## Tuning the volume per atom of Zr5HfC6 (C2/m) by biaxial strain in the (100) plane

The question addressed here is what biaxial strain in the (100) plane gives Zr5HfC6 (C2/m) a volume per atom of 13.11 Å³, allowing a deviation of 0.02 Å³. It is answered by calculations with r2SCAN in VASP. The setting may take the values 0, +0.75, +1.5 and +2.25 % and no others.

The value obtained at +2.25 %, the starting point, is 13.41 Å³. So far the value is too high. It is known that stretching a crystal usually gives it more volume. The search therefore continues with +0.75 %, and the result is 13.12 Å³. The result is within the tolerance, so no further runs are needed. The search required two runs in total.